## Screening crystals of space group P3m1 for a specified Debye temperature

Which of 12 crystals of space group P3m1 has a Debye temperature of 281 K, within 20 K? The Debye temperature is calculated with MACE-MPA-0 in MACE, one candidate at a time.

The volume per atom of each candidate, known from earlier calculations, is listed below.

```
candidate   volume per atom (Å³)
NbMo7N8                     10.1
CdHgSeS                     28.6
Co3Ni2Ru                    11.5
Ga3AsPN                     18.7
LiCrAsCl                    18.3
Si7SnC8                     11.2
AlCoCu                      12.2
MgZnCd2S4                   23.9
Mg4TeSe2S                   27.9
TiTa2Co8Mo                  12.5
AlCuPt                      14.3
Co3Ni4Si4                   11.4
```

For crystals of space group P3m1, earlier results link a larger volume per atom to a lower Debye temperature in most cases. The choice follows this rule.

First candidate: MgZnCd2S4. Its Debye temperature comes out as 251 K. The result lies below the target, so LiCrAsCl is tried next, as its volume per atom is smaller (18.3 Å³). It gives 277 K. That is close enough to the target, and this crystal is the one looked for.